The question is at which strain along the line at right angles to a shortest lattice vector under uniaxial stress the mean nearest-neighbour distance of MnCdCl4 (single layer) reaches 2.544 Å, within 0.001 Å. Calculations with PBEsol in GPAW answer it. Calculations are available only at -2, -1, 0, +1 and +2 %, so the answer must be chosen from these settings.

Starting at 0 % gives 2.537 Å. The value so far is too low. Since stretching a crystal usually moves its atoms apart, the next run uses +2 %, which gives 2.543 Å. The target of 2.544 Å is thereby reached within the tolerance, after two runs in total.